Which of 8 crystals of space group Cm has a band gap of 0.95 eV, within 0.07 eV? This is answered by calculating the band gap of one candidate at a time, with r2SCAN in the unnamed plane-wave code. The crystal structures had been relaxed with PBE before these calculations were made.

Below, the candidates are listed with their mean atomic mass, which did not need to be calculated for the search.

| candidate | mean atomic mass (u) |
|---|---|
| GaIn5N6 | 60.66 |
| GaIn5P6 | 69.14 |
| Al5Cu3Rh2 | 53.14 |
| Al3InSb2P2 | 62.65 |
| GaIn5As6 | 91.11 |
| Al2AsP | 39.96 |
| AlGa2In3N6 | 49.58 |
| Al2GaN3 | 27.62 |

Among crystals of space group Cm, earlier results suggest that the band gap mostly falls as the mean atomic mass rises. The search uses this to choose the next candidate. For the first candidate, Al2GaN3, the calculation gives 3.72 eV. The last result is too high, so a crystal with a higher mean atomic mass is next: GaIn5P6, whose mean atomic mass is 69.14 u. It gives 0.97 eV. With this result the search is complete. It took two runs in total.